### Screening crystals of space group Imma that contain oxygen by band gap

Which of 13 crystals of space group Imma that contain oxygen reaches a band gap of 3.81 eV, within 0.10 eV? We answer by computing candidates in turn with PBEsol in ABINIT 10.8.3. The following table lists the volume per atom of every candidate from earlier calculations.

| candidate | volume per atom (Å³) |
|---|---|
| LuAlO3 | 9.87 |
| Ca2SnO4 | 14.51 |
| MgScGaO4 | 11.14 |
| MgAlGaO4 | 9.96 |
| SrSnO3 | 13.29 |
| SrTiO3 | 11.73 |
| Zn2SnO4 | 11.57 |
| Mg2SnO4 | 11.62 |
| Cd2SnO4 | 13.94 |
| SrZrO3 | 13.69 |
| YAlO3 | 10.04 |
| LaAlO3 | 10.76 |
| SrHfO3 | 13.40 |

Earlier results for crystals of space group Imma that contain oxygen show that a larger volume per atom mostly goes with a smaller band gap. This trend guides the choice of candidates. Our first candidate, MgScGaO4, yields 3.40 eV. Since the value is below the target, we try YAlO3, with a smaller volume per atom of 10.04 Å³. This gives 4.37 eV. A straight line through the last two results puts the target at a volume per atom of about 10.68 Å³. Among the remaining candidates, LaAlO3 comes nearest, at 10.76 Å³. It gives 3.75 eV. It matches 3.81 eV within the tolerance. The search ends after three runs.